For TaNb3O8 (C2/m), the pressure giving a density of 7.297 g/cm³, within 0.030 g/cm³, was sought. The runs used PBEsol in Quantum ESPRESSO 7.5. Runs were available for 0, 5, 10 and 15 GPa, and only for these.

The run at 15 GPa came first and yielded 7.494 g/cm³. The value so far was too high. Because pressure raises the density, the next run used 10 GPa, which gave 7.278 g/cm³.

With this the target of 7.297 g/cm³ was met within the tolerance, and the search stopped. An interpolation between the runs placed exactly 7.297 g/cm³ near 10.44 GPa.